For SrIr2 (cubic Laves), the mean nearest-neighbour distance depends on the strain along [111] under uniaxial stress. The aim is to find the setting that gives 2.839 Å within a tolerance of 0.003 Å, and PET-OMat-S calculations in UPET are used for this. The settings at which a calculation may be performed are restricted to -3.6, -2.4, -1.2 and 0 %.

A first run is made at -1.2 %, and a value of 2.878 Å is obtained.

The next setting is fixed by the observation that stretching a crystal usually moves its atoms apart. As the present value is too high, the run is made at -3.6 %. It gives 2.838 Å.

This value is accepted, as it lies within the tolerance of the target.